The aim of this search is a formation energy of -0.5893 eV/atom within 0.0900 eV/atom among 12 crystals that contain cadmium. The formation energy of each candidate was calculated individually with LDA in SIESTA. The volume per atom of each candidate is known from earlier calculations and is listed below.

\begin{tabular}{lrr}
\hline
candidate & structure & volume per atom (Å³) \\
\hline
CdHgSeS & P3m1 & 26.2 \\
Cd6Te4SeS & Cm & 30.8 \\
CdS & NiAs type & 19.6 \\
CdTiO3 & R-3 & 11.4 \\
Cd5Hg3SeS7 & P3m1 & 24.8 \\
CdPbTe2 & Cm & 29.5 \\
Cd2HgF6 & P-3m1 & 12.8 \\
CdGeN2 & P3m1 & 13.3 \\
CrCdS2 & R3m & 21.4 \\
Li2CdGeO4 & Pmn2\_1 & 11.3 \\
Cd2Pt & antifluorite & 20.5 \\
Cd4HgS5 & Imm2 & 23.8 \\
\hline
\end{tabular}

In earlier results for crystals that contain cadmium, the ones whose volume per atom is larger mostly have a formation energy that is higher. This trend, which I apply only within crystals that contain cadmium, guided the choice.

Starting with CrCdS2, I obtain -0.4330 eV/atom.

Because this is too high, I picked Cd2Pt next, with a smaller volume per atom (20.5 Å³). The calculation yields -0.1331 eV/atom.

The result for Cd2Pt moved away from the target, contrary to the rule of thumb, so the volume per atom is clearly not the only factor. I continued the search from here. Since the result exceeds the target, the next candidate has a smaller volume per atom. I took CdS (19.6 Å³) and obtained -0.6072 eV/atom.

With this result, the crystal meets the target value -0.5893 eV/atom, and no further candidates were needed.